The task is to find, among 12 crystals that contain zinc, a crystal with a shear modulus of 49.4 GPa, to within 3.0 GPa. Each candidate is calculated separately with SevenNet-0 in SevenNet 0.13.0. We start from values found in earlier calculations. The following table gives the volume per atom for each candidate.

| candidate | volume per atom (Å³) |
|---|---|
| Mg2Zn2SiGeO8 (Imm2) | 10.22 |
| MgZnSi2O6 (R3) | 9.19 |
| ZnAgAsO4 (I-4) | 15.58 |
| HfZn4SiO8 (I-4) | 12.96 |
| SrZnSi2O6 (C2/c) | 12.13 |
| Zn2SiGeN4 (Pc) | 11.13 |
| Mg3ZnCdO5 (P2/m) | 10.61 |
| MgZn6O7 (Cm) | 12.40 |
| MgZnCd2O4 (Pm) | 14.43 |
| Zn5HgSe2S4 (P3m1) | 22.42 |
| ZnAlFe2Co4 (P4/mmm) | 11.74 |
| MgZn2SnO4 (C2/m) | 12.15 |

A trend from earlier results guides the choice. Among crystals that contain zinc, those whose volume per atom is larger mostly have a shear modulus that is lower.

We begin with MgZnCd2O4. Its shear modulus comes out as 28.3 GPa. We are below the target, so the next crystal should have a smaller volume per atom. ZnAlFe2Co4 fits, with 11.74 Å³, and gives 68.6 GPa. Following the straight line through the last two results leads to a volume per atom near 13.02 Å³. The best match left is HfZn4SiO8, at 12.96 Å³. Its value is 28.4 GPa. The last two results define a straight line. It reaches the target at a volume per atom of roughly 12.32 Å³, so we take MgZn6O7, with 12.40 Å³. The result is 38.0 GPa. The value is below the target. We therefore choose SrZnSi2O6, which has a smaller volume per atom of 12.13 Å³, and obtain 50.8 GPa. The result lies within the tolerance, so we have found the crystal we wanted after five runs.